# A search of crystals of two elements for a prescribed minimum direct gap

For 11 crystals of two elements, the minimum direct gap is not yet known. The crystal that reaches 1.001 eV, within 0.200 eV, is located by calculating the candidates successively with MS2 in VASP. All structures used here were first relaxed with PBE.

Each candidate is listed below with its mean atomic mass, a quantity already known:

```
candidate    structure  mean atomic mass (u)
RuSi             P2_13                    65
Cu2O             Pn-3m                    48
WO3             P4/nmm                    58
SiO2            rutile                    20
AlSb       zinc blende                    74
GeF2              Pnma                    37
Si2Sn             C2/m                    58
SiO2            P3_221                    20
Si3Sn2             R3m                    64
CdTe          wurtzite                   120
SiC           wurtzite                    20
```

For crystals of two elements, previous results indicate that the minimum direct gap is mostly smaller where the mean atomic mass is higher. The choice of the next candidate is based on this trend. The first calculation concerns SiO2 (rutile), and the result is 5.650 eV. The value lies above the target. The search therefore turns to AlSb, whose mean atomic mass of 74 u is higher, and obtains 2.024 eV. This is too high, so a crystal with a higher mean atomic mass is taken next: CdTe, whose mean atomic mass is 120 u. It gives 0.915 eV. Its value lies within the tolerance, and this crystal is accordingly the one that was sought. The search required three runs.